# Picking a crystal from crystals of space group I-4 to match a set effective electron mass

Problem: which of 12 crystals of space group I-4 has an effective electron mass of 0.24 mₑ, within 0.03 mₑ? I calculate the effective electron mass with PBE+D3(BJ) in CP2K 2026.2, one candidate at a time. Here is the band gap of each candidate as known from earlier calculations.

```json
[
  {"candidate": "CsSb4F13", "band gap (eV)": 4.4},
  {"candidate": "SnSiO4", "band gap (eV)": 3.3},
  {"candidate": "MgAg2GeS4", "band gap (eV)": 1.2},
  {"candidate": "GaCu2BSe4", "band gap (eV)": 0.9},
  {"candidate": "Li2CdSiSe4", "band gap (eV)": 2.4},
  {"candidate": "Ag2SnPbSe4", "band gap (eV)": 0.5},
  {"candidate": "CdCu2SiSe4", "band gap (eV)": 0.4},
  {"candidate": "GaPO4", "band gap (eV)": 4.6},
  {"candidate": "Ag2HgGeS4", "band gap (eV)": 0.4},
  {"candidate": "Li2GePbSe4", "band gap (eV)": 0.5},
  {"candidate": "CdAg2SiSe4", "band gap (eV)": 0.6},
  {"candidate": "Li2GePbS4", "band gap (eV)": 1.1}
]
```

I choose using a trend from earlier results for crystals of space group I-4: where the band gap is larger, the effective electron mass is mostly larger as well.

I start with GaPO4, whose effective electron mass comes out as 0.56 mₑ.

To bring the value down I need a smaller band gap, so I calculate SnSiO4 (3.3 eV) and find 0.61 mₑ.

This is against the rule of thumb: SnSiO4 lies further from the target. Other factors besides the band gap matter, so I keep searching. To bring the value down I need a smaller band gap, so I calculate Li2CdSiSe4 (2.4 eV) and find 0.26 mₑ.

The result is within the tolerance, so this is the crystal I wanted.